### A survey of crystals that contain niobium for a target formation energy

Calculations with VASP, using RPA@r2SCAN, are performed candidate by candidate in order to find which of 11 crystals that contain niobium has a formation energy of 0.42 eV/atom, within 0.10 eV/atom. All structures had been relaxed beforehand at the r2SCAN level. The following table lists the known mean atomic mass of all candidates.

<table>
<tr><th>candidate</th><th>structure</th><th>mean atomic mass (u)</th></tr>
<tr><td>TaNbN2</td><td>Pmma</td><td>75.47</td></tr>
<tr><td>NbAg3</td><td>Fm-3m</td><td>104.13</td></tr>
<tr><td>TaNbN2</td><td>Pmm2</td><td>75.47</td></tr>
<tr><td>HfNbWC3</td><td>P3m1</td><td>81.88</td></tr>
<tr><td>Nb3Co2Cu</td><td>P4/mmm</td><td>76.69</td></tr>
<tr><td>NbMo2</td><td>cubic Laves</td><td>94.94</td></tr>
<tr><td>NbGaO4</td><td>C2/m</td><td>37.77</td></tr>
<tr><td>NbCo2</td><td>cubic Laves</td><td>70.26</td></tr>
<tr><td>Li2TaNbO6</td><td>R3</td><td>38.37</td></tr>
<tr><td>TaNbCN</td><td>R3m</td><td>74.97</td></tr>
<tr><td>NbPt</td><td>R-3m</td><td>143.99</td></tr>
</table>

Which candidate to try is decided with reference to crystals that contain niobium, for which earlier work shows that a higher mean atomic mass is mostly accompanied by a higher formation energy. For TaNbN2 (Pmma), the first crystal calculated, the formation energy is -1.20 eV/atom. The next candidate, NbAg3, has a higher mean atomic mass, namely 104.13 u, since the last result was too low. Its value is 0.36 eV/atom. The target of 0.42 eV/atom is matched to within the tolerance, and the search among the crystals stops here.